Searching crystals of space group C2/m for a chosen maximum zone-centre phonon frequency without LO shift

Among 10 crystals of space group C2/m, we search for one with a maximum zone-centre phonon frequency without LO shift of 451.7 cm⁻¹, within 6.0 cm⁻¹, calculating each candidate in turn with PBE+D3(BJ) in VASP 6.6.1.

Each candidate's volume per atom comes from earlier calculations and appears in the table below.

```
candidate  volume per atom (Å³)
ZnCd2Cl6                 23.739
ZnCdCl4                  23.100
ZnCdBr4                  27.097
GaAuBr4                  28.688
P2S3                     18.671
CdHgI4                   35.915
Pt3Se4S2                 19.061
CuCl2                    21.536
MgZnBr4                  25.791
CaCdCl4                  26.122
```

Among crystals of space group C2/m, a larger volume per atom mostly goes with a lower maximum zone-centre phonon frequency without LO shift, according to earlier results. The search uses this to pick its next candidate.

For GaAuBr4, the first candidate, the calculation returns 315.7 cm⁻¹. The result falls short. The next candidate, CuCl2, has a smaller volume per atom of 21.536 Å³ and yields 293.3 cm⁻¹. Here the rule of thumb fails: CuCl2 lands further from the target, and the volume per atom proves only a rough guide. The search continues. Since the value lies below the target, we choose P2S3 for its smaller volume per atom, 18.671 Å³. Its result is 447.8 cm⁻¹. The result meets the target of 451.7 cm⁻¹, so this crystal is the answer.